Using UPET at the PET-MAD-S 1.6 level, I search 12 crystals of three elements for a longitudinal speed of sound of 5.6 km/s, with a tolerance of 0.2 km/s, calculating one candidate at a time. The mean nearest-neighbour distance of each candidate is known from earlier calculations and is listed in the table below.

| candidate | mean nearest-neighbour distance (Å) |
|---|---|
| HfWN2 (Ama2) | 2.194 |
| Cu2RuMo (P4/mmm) | 2.576 |
| Ag3Au3Sn2 (Pmm2) | 2.903 |
| RbBaI3 (Pnma) | 3.505 |
| LaPtSb (P-6m2) | 2.885 |
| TiAl6Mo (Cmmm) | 2.682 |
| IrSnSe (P2_1/c) | 2.531 |
| TaMoN2 (Pnnm) | 2.205 |
| NbIrRu2 (P4/mmm) | 2.735 |
| Al2SbAs (P3m1) | 2.526 |
| Ga4N3F3 (C2) | 1.937 |
| V2SiC (R-3m) | 2.160 |

Earlier results for crystals of three elements show that those with a larger mean nearest-neighbour distance mostly have a lower longitudinal speed of sound. I use this trend to guide the choice of the next candidate. The first candidate is TiAl6Mo, for which I obtain 7.6 km/s. With the result above the target, I move to Ag3Au3Sn2, whose mean nearest-neighbour distance of 2.903 Å is larger. The calculation gives 2.9 km/s. A linear estimate from the last two points gives a mean nearest-neighbour distance of about 2.776 Å. I therefore calculate NbIrRu2, with 2.735 Å the closest remaining, and get 5.5 km/s. This crystal is the one sought, as its value is close enough to 5.6 km/s to meet the tolerance.